Suppose we need the minimum direct gap of ZnSiN2 (P3m1) to be 0.63 eV, within 0.01 eV. Calculations with PBE in VASP tell us which strain along [0001] under uniaxial stress achieves this. Calculations are available only at the following settings: -1, 0, +1 and +2 %.

Starting at 0 %, the result is 0.61 eV.

Since the result is too low and one point says nothing about the trend, we add a run at −1 %. It gives 0.63 eV.

Since this agrees with 0.63 eV within the tolerance, the search is complete after two runs.